The question here is at which biaxial strain in the (0001) plane the volume per atom of AlCuAsCl (R3m) reaches 22.308 Å³, within 0.070 Å³, and calculations with vdW-DF-cx in SIESTA 5.4.2 are used to answer it. Runs are possible at no settings other than -2.4, -1.2, 0, +1.2 and +2.4 %, so the question can be answered only to within the spacing of this set.

We begin at 0 %, where the calculation gives 21.980 Å³.

It is known that stretching a crystal usually gives it more volume. With the current value too low, this fixes the side on which the search must continue, and the run with +2.4 % returned 22.665 Å³.

Taking the last two results as lying on a straight line gives an estimate of about +1.1 % for the target. The closest setting available is +1.2 %, where the calculation gives 22.317 Å³.

This meets the target 22.308 Å³ within the tolerance, which concludes the search after three runs.